# Tuning the density of ZrTiN2 (P-6m2) by biaxial strain in the (0001) plane

The goal is a density of 6.38 g/cm³ for ZrTiN2 (P-6m2), within 0.02 g/cm³. We vary the biaxial strain in the (0001) plane and calculate with PET-MAD-S 1.6 in UPET. Calculations are available only at -1.5, -0.75, 0, +0.75 and +1.5 %.

The search begins at 0 %, with a result of 6.43 g/cm³. The current result is too high. It is known that stretching a crystal usually lowers its density. The search therefore moves to +0.75 %, which gives 6.35 g/cm³. No setting meets the tolerance. The target of 6.38 g/cm³ lies between the results for 0 % and +0.75 %, two neighbouring settings. The closer one is +0.75 %, with 6.35 g/cm³. A straight line between the two results reaches the target near +0.47 %.